We look for a crystal among 14 crystals that contain hafnium with a shear modulus of 27.8 GPa. A result within 6.0 GPa counts. Each candidate is calculated on its own with PET-MAD-S 1.6 in UPET.

The following table gives the volume per atom of every candidate, taken from earlier calculations.

\begin{tabular}{lrr}
\hline
candidate & structure & volume per atom (Å³) \\
\hline
Zr3HfO8 & C222 & 14.30 \\
HfSi3Ge2C2 & Pmm2 & 16.00 \\
Hf3S4 & C2/m & 19.37 \\
HfSiGe2O8 & Immm & 9.79 \\
Zr2Hf3N5 & R-3m & 11.85 \\
ZrHfCN & P-6m2 & 12.33 \\
ZrHf2W3N6 & P3 & 11.64 \\
Hf3TiC4 & P4/mmm & 11.99 \\
BaHfZn2 & P4/mmm & 23.69 \\
Hf2TaNbN4 & P3m1 & 11.04 \\
HfGaN2F & P-6m2 & 11.99 \\
Hf2TiC3 & Cmmm & 11.81 \\
Hf3TaC4 & Pm-3m & 12.07 \\
Hf2TaNbN4 & P-6m2 & 11.01 \\
\hline
\end{tabular}

Among crystals that contain hafnium, a larger volume per atom mostly goes with a lower shear modulus. This is known from earlier results. It guided my choice.

The first candidate is Hf3TiC4. Its shear modulus comes out as 176.6 GPa. Since the result is too high, we look for a larger volume per atom. Hf3S4 has 19.37 Å³. Its result is 52.8 GPa. This is too high. So we pick a crystal with a larger volume per atom: BaHfZn2, with 23.69 Å³. It gives 25.0 GPa. The value is close enough to 27.8 GPa. This crystal is the answer.